Which of these 9 crystals that contain sodium has a Debye temperature of 349.7 K, within 8.0 K? We calculate the Debye temperature one candidate at a time, using PET-OMat-S in UPET. The candidates and their mean nearest-neighbour distance, as found in earlier calculations, are as follows.

```
candidate	structure	mean nearest-neighbour distance (Å)
NaLaBiI	P4/mmm	3.3106
NaSbTe2	R-3m	3.1479
NaScNi4Si2	P-6m2	2.4415
NaLaSn2S6	P4/mmm	2.7176
K2NaAlP2	Ibam	2.8013
NaLi3Cl4	Pm-3m	2.6591
NaCrSeS	R3m	2.5771
Na7LiSe4	P-43m	2.8988
NaZrS2	R3m	2.6752
```

The choice follows a trend seen in earlier results. For crystals that contain sodium, those with a larger mean nearest-neighbour distance mostly have a lower Debye temperature.

NaLi3Cl4 is calculated first and gives 374.8 K. Above target. Next candidate: NaLaSn2S6, whose mean nearest-neighbour distance is larger at 2.7176 Å. Result: 236.0 K. A straight line through the last two results puts the target at a mean nearest-neighbour distance of about 2.6697 Å. Of those left, NaZrS2 comes nearest (2.6752 Å). It gives 349.3 K. This is the crystal that was looked for. The search ends after three runs.